**Which strain along [010] under uniaxial stress gives Co4B3 (C2/c) the volume per atom we want?**

For Co4B3 (C2/c), the aim is a volume per atom of 8.37 Å³, within 0.01 Å³. The question is what strain along [010] under uniaxial stress gets there, and PET-OMat-S calculations in UPET answer it. Here the choice is restricted: a run can be set up at -3, -1.5, 0, +1.5 and +3 %, but nowhere else.

The search opens at −1.5 %, with a result of 8.22 Å³.

It is well established that stretching a crystal usually gives it more volume. Given that the current value is too low, 0 % is the natural next choice, and it yields 8.27 Å³.

Going by a straight line through the last two runs, the target should be near +3.0 %. The nearest setting, +3 %, produces 8.37 Å³.

This lands close enough to the target of 8.37 Å³, and the search stops there.